At which share of Ti replaced by Zr does the mean nearest-neighbour distance of TiSe2 (single layer) reach 2.57 Å, within 0.01 Å? We answer this with PBEsol calculations in Quantum ESPRESSO 7.5. We pick the answer from 0, 25, 50, 75 and 100 %, because those are the only settings we can run.

We begin with 0 %, which gives 2.53 Å. We begin at the edge of the range and get a value that is too low. This leaves one direction open, so we continue with 25 % and obtain 2.55 Å. From the last two runs, a linear estimate gives about 50 %. The nearest setting we can use is 50 %, and it gives 2.57 Å. This lies within the tolerance, so the search stops here after three runs.